At what share of In replaced by Al does the volume per atom of GaIn2As3 (Imm2) reach 23.8 Å³, within 0.2 Å³? Calculations with PBE in CP2K 2026.2 answer this. No setting other than 0, 25, 50, 75 and 100 % is open for a run.

The first run, at 0 %, gives 27.9 Å³. The search began at the end of the range. That first value was too high. So the remaining settings all lie on one side. Next comes 50 %, which gives 25.7 Å³. By a straight line through the last two results, the target lies at about 93 %. 100 % is the nearest setting that can be used. It gives 23.8 Å³. The result meets the target within the tolerance. No further runs are needed.